For 9 crystals of space group Cmm2, a minimum direct gap of 0.831 eV is sought, within 0.090 eV. One candidate at a time is calculated, using LAK in VASP. Before these calculations, the structures had been relaxed with r2SCAN.

The table below gives the known mean atomic mass of every candidate.

```
candidate,mean atomic mass (u)
V2MoO8,29.62
Si5GeSn2,56.31
AlGa3Sb2As2,78.69
Ba3Ti2SnO9,51.36
V2WO8,37.61
Sr2Ca2As2O,60.18
TaVIr2O8,62.03
Ba3ZrTi2O9,49.53
Zn2CdHgTe2Se2,107.11
```

The choice is guided by earlier results for crystals of space group Cmm2. In these, a higher mean atomic mass mostly went with a smaller minimum direct gap.

The search begins with V2MoO8. It gives 1.839 eV.

The value is too high. The next candidate, Ba3Ti2SnO9, has a higher mean atomic mass (51.36 u). For it, 3.023 eV is obtained.

Against the rule of thumb, Ba3Ti2SnO9 led away from the target. Clearly, the mean atomic mass does not decide everything. Further candidates are tried. To bring the value down, we picked Zn2CdHgTe2Se2, with a higher mean atomic mass of 107.11 u, and obtained 0.769 eV.

This crystal is accordingly the one looked for, and no further crystals are examined.